My aim was a crystal with a density of states near the Fermi level of 0.339 states/eV per atom, within 0.020 states/eV per atom, chosen from 10 crystals that contain tantalum. I calculated each candidate's density of states near the Fermi level in turn with r2SCAN+SOC in the unnamed plane-wave code. All structures were first relaxed with r2SCAN, and the calculations start from those. Here is the mean atomic mass of each candidate, known in advance:

| candidate | mean atomic mass (u) |
|---|---|
| Ta3Sb2 (R-3m) | 157.3 |
| ZrTaNb2N4 (P4mm) | 64.3 |
| TaPd8 (I4/mmm) | 114.7 |
| HfTaNbC3 (Imm2) | 81.4 |
| Ta8Pt (I4/mmm) | 182.5 |
| Ta2Nb3N5 (C2/m) | 71.1 |
| TaPtMo2 (P4_2/mmc) | 142.0 |
| TaNb3C4 (R-3m) | 63.5 |
| TiTa2NbC4 (I-4m2) | 68.8 |
| TiTa2NbN4 (I-4m2) | 69.8 |

To pick the next candidate, I leaned on a pattern seen in earlier results for crystals that contain tantalum: where the mean atomic mass is higher, the density of states near the Fermi level is mostly higher as well.

First up is Ta8Pt, with a density of states near the Fermi level of 0.702 states/eV per atom. Since the value is too high, I chose TaPd8, with a mean atomic mass of 114.7 u, which is lower. The result is 0.689 states/eV per atom. The value is too high, so the next candidate has a lower mean atomic mass: TaNb3C4, at 63.5 u, giving 0.353 states/eV per atom. That value is what I was looking for, so the search ends with this crystal.